Selection of a crystal with a given minimum direct gap from crystals that contain magnesium

Objective: identify which of 11 crystals that contain magnesium has a minimum direct gap of 1.2 eV, within 0.1 eV. The minimum direct gap is calculated for one candidate at a time with HSEsol in the unnamed plane-wave code. Atomic positions and cell parameters were taken from a preceding PBEsol relaxation.

The mean atomic mass of each candidate is already known and is listed below.

| candidate | structure | mean atomic mass (u) |
|---|---|---|
| Mg3Zn2CdTe6 | P31m | 90.14 |
| Mg5ZnSe6 | P4/mmm | 55.06 |
| Mg2Zn3SeS4 | R3m | 45.20 |
| MgCdSeS | Pmm2 | 61.94 |
| Mg3Zn2S5 | I4/mmm | 36.40 |
| MgZn3O4 | P4/mmm | 35.56 |
| MgCd5Te3Se3 | P3m1 | 100.51 |
| Mg3Zn2CdO6 | P31m | 34.34 |
| Mg2TiSnO6 | Pmm2 | 31.12 |
| Mg3Zn2CdSe6 | P31m | 65.83 |
| Mg3ZnO4 | Pm-3m | 25.29 |

For crystals that contain magnesium, earlier results indicate that mean atomic mass and minimum direct gap mostly move in opposite directions: a higher mean atomic mass goes with a smaller minimum direct gap. This relation is used to select candidates.

The first candidate is Mg3Zn2CdTe6. Its minimum direct gap is 2.2 eV. To lower the result, MgCd5Te3Se3 is chosen, whose mean atomic mass is higher (100.51 u). Its value is 1.2 eV. This crystal meets the criterion, which concludes the search.